We have 14 films with (001) faces and want the one with an ionisation energy of 6.99 eV, allowing 0.20 eV. The ionisation energy is calculated with PBEsol in SIESTA for one candidate at a time. Before these calculations, all structures were relaxed with r2SCAN. We start from the band gap of each candidate, which earlier calculations provide. The values are collected below.

| candidate | crystal structure | film | band gap (eV) |
|---|---|---|---|
| Ta2O5(001) | C2/c | 5.4 Å | 2.69 |
| LuVO4(001) | I4_1/a | 11.0 Å | 2.52 |
| AgReO4(001) | I4_1/a | 8.5 Å | 1.97 |
| ZnSb(001) | Pbca | 4.0 Å | 1.09 |
| NaSb(001) | P2_1/c | 11.0 Å | 0.85 |
| Sr2PdO3(001) | Immm | 12.7 Å | 0.21 |
| MgZnO2(001) | I4_1/amd | 4.3 Å | 1.51 |
| MgH2(001) | rutile | 13.5 Å | 3.15 |
| HfTiO4(001) | C2/m | 19.4 Å | 3.13 |
| Sc2AlN3(001) | I4/mmm | 6.5 Å | 0.65 |
| YWN3(001) | C2/c | 8.7 Å | 1.56 |
| TaInO4(001) | P2/c | 7.8 Å | 2.52 |
| Y2HfO5(001) | Cmcm | 16.1 Å | 3.55 |
| Cu2S(001) | P4_32_12 | 5.2 Å | 1.28 |

Earlier results for films with (001) faces show that those with a larger band gap mostly have a higher ionisation energy. We use this to guide the choice.

The first candidate is Cu2S(001), and its ionisation energy comes out as 4.70 eV.

We need a higher result, which points to a larger band gap. Ta2O5(001), with 2.69 eV, gives 7.27 eV.

That is too high, so the next candidate should have a smaller band gap: LuVO4(001), with 2.52 eV. It gives 7.24 eV.

The result is above the target. We therefore pick a crystal with a smaller band gap, AgReO4(001) (1.97 eV), and get 7.10 eV.

We are within the tolerance now, so the search stops here with this crystal after four runs.